## Which pressure brings Mn3Al6NiCu2 (P2/m) to the wanted change in volume per atom

Here is how I looked for the pressure that brings the change in volume per atom of Mn3Al6NiCu2 (P2/m) to -2.8 %, within 0.2 %. All runs used SevenNet-0 in SevenNet 0.13.0. Only 1.5, 3, 4.5 and 6 GPa are available as settings for these runs.

First I tried 1.5 GPa and got -1.4 %. After the first result came back too high at an end of the range, the search could only go one way. 3 GPa was next in line and returned -2.7 %. Since that falls inside the tolerance, no further runs were needed. In total it took two runs.